Among 11 crystals that contain sodium, one is sought whose band gap is 2.47 eV within 0.10 eV. Calculations with revTPSS in VASP 6.6.1 are run on one candidate after another. The geometries used here had been relaxed with r2SCAN first.

The mean atomic mass of every candidate is already known and listed below.

| candidate | structure | mean atomic mass (u) |
|---|---|---|
| NaLi2Hg | Heusler | 59.4 |
| NaLaZr2O6 | P4/mmm | 44.0 |
| Na3Ga2Tl3N6 | P-6 | 64.7 |
| NaLaTi2O6 | P4/mmm | 35.4 |
| Na6CdSn2 | C2/m | 54.2 |
| Na3SbO4 | I-43m | 31.8 |
| Na3Zr3In2C2 | P-4m2 | 59.6 |
| Na3SbS4 | I-43m | 39.9 |
| NaLaSi2O6 | P4/mmm | 31.4 |
| NaTaN2 | R-3m | 58.0 |
| Na3Ga2In3N6 | P-6 | 45.5 |

Among crystals that contain sodium, a higher mean atomic mass has mostly gone with a smaller band gap in earlier results. That guides the choice here.

1. First up is Na3Ga2In3N6, with a band gap of 0.00 eV.
2. The result is too low. We move to NaLaSi2O6, whose mean atomic mass is lower at 31.4 u, and get 3.39 eV.
3. The linear estimate is a mean atomic mass of about 35.2 u. NaLaTi2O6, whose mean atomic mass is 35.4 u, comes nearest and gives 2.08 eV.
4. By a linear estimate, the target needs a mean atomic mass of about 34.2 u. Among the remaining crystals, Na3SbO4 is closest at 31.8 u. Its result is 2.42 eV.

Found it after four runs. The search ends.